Goal: a band gap of 1.58 eV (tolerance 0.08 eV) among 9 crystals of space group P31m. Method: LDA in CP2K 2026.2, one candidate per run. Structural relaxation was done separately, with PBE, before these runs.

Known mean atomic mass of the candidates:

| candidate | mean atomic mass (u) |
|---|---|
| Al5GaP6 | 32.5 |
| Al3In3Sb2AsP3 | 69.7 |
| Al5InN6 | 27.8 |
| Ga6Sb3AsP2 | 76.7 |
| Si6GeC5 | 25.1 |
| Ga6AsN5 | 46.9 |
| Mg6Te2SeS3 | 48.0 |
| AlGa5N6 | 38.3 |
| Mg2Zn3SnSe3S3 | 58.0 |

For crystals of space group P31m, earlier results show that a higher mean atomic mass mostly goes with a smaller band gap, and I choose the next candidate on that basis.

My first calculation was for Ga6AsN5. It gave 0.74 eV.

The result is below the target. Next came Al5GaP6, with a lower mean atomic mass of 32.5 u, which gave 1.57 eV.

That matches the target of 1.58 eV within the tolerance, so this is the crystal I was after.